### How I found the biaxial strain in the (0001) plane for a chosen in-plane stress in NiCu3 (R-3m)

I wanted to find the biaxial strain in the (0001) plane at which NiCu3 (R-3m) has an in-plane stress of -3.4 GPa, give or take 0.6 GPa, and used MEAM in LAMMPS to get there. The only settings I can do runs at are -2, -1, +1 and +2 %.

At +2 % the first calculation gives 5.2 GPa. At this point the value is too high. Since more stretching needs more tensile stress, I moved to -1 %, which gave -3.4 GPa. That is within the tolerance, so I stopped there.